### Matching a wanted band gap across crystals that contain hafnium

The task: find one of 8 crystals that contain hafnium whose band gap is 1.5 eV, within 0.1 eV. We calculate candidates one by one with PBEsol in CP2K. The crystal structures come from an earlier relaxation with r2SCAN.

We already know the mean atomic mass for each candidate:

| candidate | structure | mean atomic mass (u) |
|---|---|---|
| BaSrZrHfO6 | P4/mmm | 59.1 |
| ZrHfW2Si4 | Pm | 93.7 |
| NaLaHfSnO6 | I-4 | 55.5 |
| ZrHf2NbO8 | C2/m | 55.8 |
| HfTiPb2O6 | Fm-3m | 73.7 |
| Hf4AlGaPt2 | Pmmm | 150.1 |
| Zr2Hf3O10 | I4/mmm | 58.5 |
| Hf3GeO8 | Pmmm | 61.3 |

Among crystals that contain hafnium, a higher mean atomic mass mostly goes with a smaller band gap, as earlier results show. This guides our next pick.

Hf4AlGaPt2 goes first. It gives 0.0 eV.

Too low. ZrHfW2Si4 has a lower mean atomic mass, 93.7 u. Its result is 0.0 eV.

This is too low. So we pick a crystal with a lower mean atomic mass: Hf3GeO8, with 61.3 u. It gives 1.5 eV.

This crystal meets the target. No further calculation is needed.